The aim is to identify which of 13 crystals that contain barium has a mean nearest-neighbour distance of 2.142 Å, within 0.040 Å. The mean nearest-neighbour distance is calculated for one candidate at a time with r2SCAN in the unnamed code.

Known values of the mean atomic mass for all candidates are given in the following table.

| candidate | structure | mean atomic mass (u) |
|---|---|---|
| BaZrS3 | Pnma | 64.9 |
| Ba4CdHgSn2 | R-3m | 137.5 |
| Ba3SrO4 | Pm-3m | 70.5 |
| BaSrZrSnO6 | P4/nmm | 53.1 |
| BaMo3Se3 | P6_3/m | 94.6 |
| BaSrZrTiO6 | P4_2/mmc | 46.0 |
| Ba2TiSnO6 | P4/mmm | 53.7 |
| Ba3Hf2PbO9 | P4/mmm | 74.7 |
| BaSrPCl | P4/mmm | 72.8 |
| KBa4Sb3O | I4/mcm | 107.7 |
| BaCaLi2Bi2 | P-3m1 | 101.5 |
| BaSrZr2O6 | I-42m | 50.3 |
| Ba2Sr2P2O | I4/mmm | 75.4 |

In earlier results for crystals that contain barium, the mean atomic mass and the mean nearest-neighbour distance mostly rise together: a higher mean atomic mass goes with a larger mean nearest-neighbour distance. This trend is used in selecting the next candidate.

Starting with BaZrS3, a value of 2.659 Å was obtained. To bring the value down, the search moved to a lower mean atomic mass: BaSrZrTiO6, with 46.0 u, gave 2.160 Å. This is within the tolerance of the target, so this crystal is the one sought, and the search was ended after two runs.